Using the share of Pb replaced by Cd to bring the bulk modulus of PbS (rock salt) to a wanted value

Problem: at which share of Pb replaced by Cd does the bulk modulus of PbS (rock salt) reach 58.2 GPa, within 0.9 GPa? We answer this with PET-OMat-S calculations in UPET. Calculations are available only at the following settings: 0, 16.7, 50, 83.3 and 100 %.

A first calculation at 83.3 % returns 61.2 GPa. Because the result is too high and one run gives no direction, we add a run at 50 %, which yields 58.0 GPa.

This is within the tolerance, so the search ends. Between the runs, an interpolation puts exactly 58.2 GPa at roughly 52.1 %.